The effective electron mass of 9 crystals of four elements is to be calculated with PBEsol in GPAW, one candidate at a time, until one meets 0.43 mₑ within 0.03 mₑ.

Values of the band gap from earlier calculations are available for all candidates and appear in the table that follows.

| candidate | band gap (eV) |
|---|---|
| Rb2Li2SeS (P2_1/m) | 2.57 |
| CaTa2SnO7 (Imma) | 0.97 |
| Sr2Mg3As2O2 (I4/mmm) | 1.21 |
| Al2GaIn2As5 (Cm) | 0.56 |
| Al6Sb3As2P (P31m) | 0.32 |
| K2Na2HCl3 (I4/mmm) | 3.87 |
| Cs2InAgF6 (Fm-3m) | 1.91 |
| LuYGe2O7 (C2) | 3.84 |
| Mg2Zn2CdTe5 (Pm) | 1.22 |

Since earlier results for crystals of four elements show a larger band gap mostly accompanying a larger effective electron mass, the search among them relied on this tendency.

For the first candidate, Rb2Li2SeS, the calculation gives 0.28 mₑ. This is too low, so a crystal with a larger band gap comes next: LuYGe2O7, whose band gap is 3.84 eV. It gives 0.42 mₑ. The search thus ends with this crystal as the one that was sought.